The question addressed is at which biaxial strain in the (0001) plane the effective hole mass of Li2TaNbO6 (R-3) reaches 1.72 mₑ, within 0.01 mₑ. This is answered by PBEsol calculations in VASP. For this question, results can be obtained at 0, +0.8, +1.6 and +2.4 % only.

A first run was made at 0 %, giving 1.69 mₑ. The first run was made at an end of the available range, and the value obtained was too low. Only settings on one side therefore remain, and +0.8 % is used next. A value of 1.72 mₑ is obtained. The value is accepted, since it falls within the tolerance of the target. The search ends after two runs.